One by one, 12 crystals that contain gold are calculated with PBEsol in GPAW 26.7.0, with the goal of finding a mean nearest-neighbour distance of 2.431 Å within 0.020 Å. The known mean atomic mass of each candidate is shown below.

| candidate | mean atomic mass (u) |
|---|---|
| CdAu (CsCl type) | 155 |
| AgAu7 (Pmmm) | 186 |
| Zn3Au (Cu3Au type) | 98 |
| CdAgAuSiSe4 (I-4) | 95 |
| AlAuSe2 (R3m) | 95 |
| BaAu2 (P6/mmm) | 177 |
| In3Ni2Au (Cccm) | 110 |
| Co7Au2Sn3 (P3m1) | 97 |
| GaAu (Pnma) | 133 |
| NbAu (CsCl type) | 145 |
| NiCu2AuSn2 (I4mm) | 103 |
| Cs3AuTe (P6_3/mmc) | 145 |

Among crystals that contain gold, a higher mean atomic mass has mostly gone together with a larger mean nearest-neighbour distance in earlier results, and the search makes use of this.

1. For NiCu2AuSn2, the first candidate, the calculated mean nearest-neighbour distance is 2.556 Å.
2. Being above the target, this result leads us to CdAgAuSiSe4, which has a lower mean atomic mass of 95 u. The calculation returns 2.425 Å.

Since this result falls within the tolerance, this is the crystal that was sought, found after two runs.